This search looks for the biaxial strain in the (0001) plane at which the in-plane stress of ZnS (P6_3mc) comes to 1.04 GPa, within 0.10 GPa, using Stillinger-Weber in LAMMPS. We can run calculations only at -1.6, -0.8, +0.8 and +1.6 %.

Starting at +1.6 %, the calculation gives 1.50 GPa. The current result is too high, and more stretching needs more tensile stress. The next run therefore uses +0.8 % and yields 0.77 GPa. The target of 1.04 GPa lies between the results for +0.8 % and +1.6 %, which are neighbouring settings, but neither result falls within the tolerance. The closest is +0.8 %, with 0.77 GPa. A straight line between the two results reaches the target at about +1.10 %.